This search covers 15 crystals of space group Cm. The target is a band gap of 1.90 eV, with a tolerance of 0.10 eV, and I calculate the candidates singly with optB88-vdW in SIESTA. The starting point was a set of structures relaxed earlier with PBEsol.

For every candidate I already have the mean atomic mass, given in this table.

| candidate | mean atomic mass (u) |
|---|---|
| Co2RhIr | 103.2 |
| Ge2Sb2Te3Se2 | 103.3 |
| Sc2TiSiO7 | 25.3 |
| Hf2Nb3CN4 | 70.4 |
| AlBN2 | 16.5 |
| Ga3In3Sb2AsP3 | 80.4 |
| HfSi2GeSn2N8 | 46.9 |
| Si4GeC3 | 27.6 |
| Al3GaIn2N6 | 38.7 |
| Zn3Cd3SeS5 | 64.4 |
| Ge2BiSb3Se8 | 96.5 |
| Al2GaIn2P5 | 50.8 |
| AlGaO3 | 28.9 |
| GaInSbP | 84.3 |
| Si7SnC8 | 25.7 |

To choose the next candidate, I relied on earlier results for crystals of space group Cm: in these, a higher mean atomic mass mostly comes with a smaller band gap. The first candidate is Ge2Sb2Te3Se2, with a band gap of 0.00 eV. The value is below the target. I therefore chose Zn3Cd3SeS5, with its lower mean atomic mass of 64.4 u, and got 1.47 eV. A straight line through the last two results puts the target at a mean atomic mass of about 53.0 u. Of the remaining candidates, Al2GaIn2P5 comes nearest (50.8 u), and it gives 1.64 eV. Drawing a straight line through the two latest results suggests a mean atomic mass of roughly 30.0 u. The closest remaining crystal is AlGaO3, at 28.9 u, which yields 3.27 eV. From a linear estimate over the last two runs, the mean atomic mass should be about 47.3 u. The closest remaining candidate is HfSi2GeSn2N8 at 46.9 u, which gives 1.05 eV. Drawing a straight line through the two latest results suggests a mean atomic mass of roughly 40.0 u. The closest remaining crystal is Al3GaIn2N6, at 38.7 u, which yields 1.85 eV. With this result, I have found the crystal I was looking for, after six runs.